Which of these 14 crystals that contain cadmium has a formation energy of -0.81 eV/atom, give or take 0.09 eV/atom? We go through them one by one, computing the formation energy with SevenNet-l3i5 in SevenNet 0.13.0. To start with, this is the volume per atom of each candidate from earlier calculations:

```
candidate,structure,volume per atom (Å³)
BaCd2BiSb,P3m1,34.85
Cd2PbS3,Imm2,29.19
MgCdPb2Sb4,I-4,38.55
ZnCdGeSnO6,R3,11.92
MgCdTe2,P-4m2,35.41
CdPbF4,P4/mmm,15.83
MgZn2CdO4,Pm,13.44
Cd7Pd3,Im-3m,21.78
Cd4PbS5,C2/m,22.03
Cd3AsP,P-6m2,25.99
CdTiO3,R32,12.27
ThCdSe3,Cmcm,26.36
Zn3CdHgSe5,Imm2,26.21
MgZn2CdS4,Amm2,23.49
```

So, going by earlier results for crystals that contain cadmium, a larger volume per atom mostly means a higher formation energy, and that is how the candidate is chosen.

We start with MgCdTe2, and its formation energy comes out as -0.68 eV/atom. The result is too high, so a crystal with a smaller volume per atom comes next: BaCd2BiSb, with a volume per atom of 34.85 Å³. It gives -0.50 eV/atom. Contrary to the rule of thumb, BaCd2BiSb ends up further from the target. Clearly more than the volume per atom matters, but the search continues. We're above the target, so we pick Cd2PbS3, whose volume per atom of 29.19 Å³ is smaller. That gives -0.54 eV/atom. We're above the target, so we pick Zn3CdHgSe5, whose volume per atom of 26.21 Å³ is smaller. That gives -0.58 eV/atom. The result is too high, so a crystal with a smaller volume per atom comes next: MgZn2CdS4, with a volume per atom of 23.49 Å³. It gives -0.87 eV/atom. So the search stops here, since this crystal is the one we were after, found after five runs.